The aim was to find the strain along [1-100] under uniaxial stress at which the density of HfTe2 (CdI2 type) reached 8.45 g/cm³, within 0.01 g/cm³. This was determined by calculations with PBE+D3(BJ) in GPAW. No settings other than -4.5, -3, -1.5 and 0 % could be used for the runs.

A first calculation was carried out at -3 % and gave 8.61 g/cm³. The current value was too high, and because stretching a crystal usually lowers its density, the search turned to the side this implied. At -1.5 % the result was 8.53 g/cm³. A linear estimate from the last two runs placed the target near 0.0 %. The run was made at the closest available setting, 0 %, and gave 8.45 g/cm³. This met the target of 8.45 g/cm³ within the tolerance, and no further runs were made.

The runs described above are listed below in the order in which they were made.

```
strain (%)  density (g/cm³)
-3                     8.61
-1.5                   8.53
0                      8.45
```